# Finding a target effective electron mass among crystals of three elements

Among 12 crystals of three elements, I searched for one with an effective electron mass within 0.030 mₑ of 0.970 mₑ, calculating the candidates one at a time with PBEsol in Quantum ESPRESSO.

For each candidate, the band gap is already known from earlier calculations. I collect these values in the following table.

| candidate | structure | band gap (eV) |
|---|---|---|
| BaAg2O2 | I4_1/amd | 1.9 |
| Na8Se3O | Pm-3m | 1.6 |
| AlB4N5 | R3m | 2.6 |
| K2SnO3 | Pnma | 2.3 |
| CdZnS2 | P-4m2 | 1.4 |
| BaSO3 | Pnma | 4.5 |
| MgZnSe2 | Pmc2_1 | 1.8 |
| Na2PdF6 | Fm-3m | 2.0 |
| Ga3As2P | Cc | 0.9 |
| CsInO2 | P6_3/mmc | 2.2 |
| SiGe5N8 | F-43m | 1.9 |
| Tl2IBr | P4/mmm | 1.5 |

For crystals of three elements, earlier results indicate that a larger band gap mostly goes with a larger effective electron mass, and I chose the candidates with this in mind.

I started with K2SnO3, which gives 0.416 mₑ.

Too low, so I looked for a larger band gap and took AlB4N5 (2.6 eV). The result is 0.496 mₑ.

A straight line through the last two results puts the target at a band gap of about 4.4 eV. Of the remaining candidates, BaSO3 comes closest (4.5 eV), and it gives 0.979 mₑ.

So this is the crystal that the search was meant to find, reached after three runs.